## Searching crystals that contain tellurium for a target minimum direct gap

The search asks which of 9 crystals that contain tellurium has a minimum direct gap of 0.37 eV, within 0.05 eV. The minimum direct gap is calculated with PBEsol in GPAW 26.7.0, one candidate at a time. The crystal structures used here had already been relaxed with PBE before these calculations were run. Before any calculation of the target property, the mean atomic mass of every candidate was already available, as listed below.

| candidate | structure | mean atomic mass (u) |
|---|---|---|
| SrPbTe2 | R-3m | 137.50 |
| TlBiTe2 | R-3m | 167.14 |
| Sc2Sb2Te5Se | Pm | 105.04 |
| Ge2TeSe | R-3m | 87.96 |
| SnPb2Te2Se | P-3m1 | 144.55 |
| Mg2TeS | P-4m2 | 52.07 |
| Mg2Cd2TeSe3 | P3m1 | 79.74 |
| SnPbTe2 | Pmm2 | 145.28 |
| Mg5Te3Se2 | C2/m | 66.23 |

For crystals that contain tellurium, earlier results show that the mean atomic mass and the minimum direct gap mostly move in opposite directions, with a higher mean atomic mass usually meaning a smaller minimum direct gap. This pattern guided which candidates were tried.

For SnPbTe2, the first crystal tried, the result is 0.15 eV.

Since the value lies below the target, the search moves to a lower mean atomic mass and takes SrPbTe2 (137.50 u), which yields 1.48 eV.

A straight line through the last two results puts the target at a mean atomic mass of about 143.99 u. Of the candidates left, SnPb2Te2Se comes closest, with 144.55 u, and gives 0.34 eV.

That result matches the target of 0.37 eV, so this crystal is the one that was sought.